# A screen of crystals of four elements by maximum zone-centre phonon frequency without LO shift

Here the question is which of 14 crystals of four elements gives a maximum zone-centre phonon frequency without LO shift of 813.13 cm⁻¹. A deviation of 20.00 cm⁻¹ is allowed. The maximum zone-centre phonon frequency without LO shift is calculated candidate by candidate, using PBE in VASP.

The mean nearest-neighbour distance of every candidate is known from earlier calculations. Here they are.

| candidate | mean nearest-neighbour distance (Å) |
|---|---|
| KIn2AsC (P4mm) | 2.5520 |
| Li2MnCoP2 (P-4m2) | 2.3533 |
| La2LuScO6 (P4/mmm) | 2.2252 |
| NaSrIn3P4 (P-43m) | 2.6823 |
| Al2Ga2Sb3As (R3m) | 2.6153 |
| AlGaCoRu (P4mm) | 2.5347 |
| Cs2NaInCl6 (Fm-3m) | 2.8310 |
| GaIn4Sb3As2 (R3m) | 2.7284 |
| SrCaZr2O6 (P4/mmm) | 2.2442 |
| Y2Sc2InN5 (I4/mmm) | 2.2847 |
| Zr2HfTiO8 (Cmmm) | 2.0363 |
| GaIn3Sb3P (Pmm2) | 2.7169 |
| HfTiSi2C4 (P3m1) | 1.9588 |
| Ba2NbAlO6 (P4/mmm) | 2.1522 |

Earlier results for crystals of four elements show a trend. Those with a larger mean nearest-neighbour distance mostly have a lower maximum zone-centre phonon frequency without LO shift. This guides the choice.

The search begins with Y2Sc2InN5. The maximum zone-centre phonon frequency without LO shift is 621.85 cm⁻¹. That is too low. So the next crystal should have a smaller mean nearest-neighbour distance. The choice is HfTiSi2C4, with a mean nearest-neighbour distance of 1.9588 Å. It gives 801.33 cm⁻¹. The search ends here. This crystal is the one sought.